Among 8 crystals that contain phosphorus, we seek one whose band gap is 5.381 eV, within 0.090 eV. Calculations with rMS-RPBEl in VASP check the candidates one at a time.

Past calculations have worked out the volume per atom for each of these crystals. The table below collects them.

| candidate | structure | volume per atom (Å³) |
|---|---|---|
| MgP2O6 | C2/m | 11.90 |
| Ba2BiPO6 | Fm-3m | 13.90 |
| In2BP3 | Imm2 | 20.51 |
| Ga2AsP | P-4m2 | 21.97 |
| YP | CsCl type | 21.20 |
| Ga2BP3 | Imm2 | 17.29 |
| Al2BP3 | Imm2 | 17.58 |
| AlGa4P4N | R3m | 18.54 |

Earlier results for crystals that contain phosphorus show a pattern. Those with a larger volume per atom mostly have a smaller band gap. This guides the choice of the next candidate.

1. For Ga2BP3, the first candidate, the band gap is 1.095 eV.
2. To bring the value up, we need a smaller volume per atom. MgP2O6 has 11.90 Å³ and gives 5.402 eV.

The result is within the tolerance of the target value. This crystal is the answer.